It is to be determined which of 11 crystals of space group Pnma reaches a refractive index of 1.92, with a tolerance of 0.02. The calculations are run one candidate at a time in VASP, with PBEsol.

From earlier calculations, the following values of band gap are available for the candidates:

| candidate | band gap (eV) |
|---|---|
| BaCl2 | 4.88 |
| Li2HIO | 4.34 |
| BaBr2 | 4.10 |
| NaLiO | 3.62 |
| LiClO3 | 4.83 |
| NaSbO3 | 1.45 |
| SrH2 | 2.86 |
| SrCO3 | 4.35 |
| PbF2 | 4.21 |
| KClO3 | 5.55 |
| ThO2 | 3.39 |

Earlier results for crystals of space group Pnma show that those with a larger band gap mostly have a lower refractive index. This was used to guide the choice of candidates.

A first calculation for Li2HIO yields 1.70. The value lies below the target, and a candidate with a smaller band gap is taken: ThO2 (3.39 eV), which gives 2.34. Fitting a straight line to the last two results gives a band gap of about 4.01 eV. So BaBr2 is next, at 4.10 eV. Its result is 1.96. Following a straight line through the last two results, a band gap of about 4.17 eV should fit. PbF2, with 4.21 eV, is the nearest remaining and gives 1.93. With this, the sought crystal is found, and no further candidates were calculated.